At which pressure does the volume per atom of TiNbW2C4 (Pmm2) reach 10.30 Å³, within 0.02 Å³? Calculations with PBEsol in GPAW 26.7.0 answer this. Runs are possible only at 0, 5, 10 and 15 GPa.

The search begins at 15 GPa, with a result of 10.15 Å³. So far the result is too low. Because pressure lowers the volume per atom, the search turns to 5 GPa. The run there gives 10.44 Å³. A straight line through the last two runs reaches the target at about 9.8 GPa. The nearest available setting, 10 GPa, gives 10.29 Å³. This falls within the tolerance, so the search for 10.30 Å³ ends with three runs.

Run log, in chronological order:

| pressure (GPa) | volume per atom (Å³) |
|---|---|
| 15 | 10.15 |
| 5 | 10.44 |
| 10 | 10.29 |